Which of 15 crystals that contain tin reaches a maximum zone-centre phonon frequency without LO shift of 299.3 cm⁻¹, within 20.0 cm⁻¹? Candidates are calculated one after another with PET-MAD-S 1.6 in UPET. The mean nearest-neighbour distance of each candidate is known from earlier calculations and is listed below.

| candidate | mean nearest-neighbour distance (Å) |
|---|---|
| GeSn5C4 (R3m) | 2.2247 |
| Hg3SnTe2Se2 (Pmmm) | 2.9646 |
| ZnSn2F6 (Immm) | 2.1160 |
| K2GeSnCl6 (P4/mmm) | 2.8478 |
| SnPbTe2 (P4/mmm) | 3.2348 |
| ZnAg2SnSe3S (Cm) | 2.4529 |
| AgAuPd2Sn (P3m1) | 2.6917 |
| SnC (zinc blende) | 2.1867 |
| CuAuSnBi (P3m1) | 2.7021 |
| Ti4Ge2SnC3 (P3m1) | 2.1341 |
| CdSn3S4 (R-3m) | 2.8485 |
| Cs2BaSnBr2Cl4 (I4/mmm) | 3.0970 |
| Si2Ge3SnN8 (C2) | 1.7771 |
| CuAg5Sn2 (Pmm2) | 2.8871 |
| TiSn3TeS7 (R3m) | 2.5353 |

In earlier results for crystals that contain tin, the mean nearest-neighbour distance and the maximum zone-centre phonon frequency without LO shift mostly move in opposite directions. A candidate with a larger mean nearest-neighbour distance is therefore expected to have a lower maximum zone-centre phonon frequency without LO shift.

1. Starting with Hg3SnTe2Se2, the calculated maximum zone-centre phonon frequency without LO shift is 137.5 cm⁻¹.
2. The value is too low. CuAuSnBi, whose mean nearest-neighbour distance is smaller at 2.7021 Å, gives 183.8 cm⁻¹.
3. Estimating linearly, the target corresponds to a mean nearest-neighbour distance of about 2.0473 Å. ZnSn2F6, at 2.1160 Å, is run next and gives 441.1 cm⁻¹.
4. A straight-line estimate gives a mean nearest-neighbour distance of about 2.4390 Å. Of the remaining candidates, ZnAg2SnSe3S at 2.4529 Å is nearest. Result: 294.8 cm⁻¹.

That meets the target within the tolerance. This crystal is the one sought, and the search ends here.